We searched for the strain along [001] under uniaxial stress that brought the density of MgGeO3 (Pnma) to 5.16 g/cm³, within 0.01 g/cm³, using rigid-ion Morse calculations in LAMMPS. Runs were limited to -3, -1.5, 0, +1.5 and +3 %, and the answer was sought among these settings only.

Starting at -3 %, the calculation returned 5.20 g/cm³. So far the value had been too high. It is established that stretching a crystal usually lowers its density, so 0 % was chosen for the next run, and it gave 5.12 g/cm³.

The last two runs, joined by a straight line, pointed to about -1.5 %. The next run was therefore made at -1.5 %, the nearest available setting, and gave 5.16 g/cm³. The value fell within the tolerance around the target of 5.16 g/cm³, which ended the search.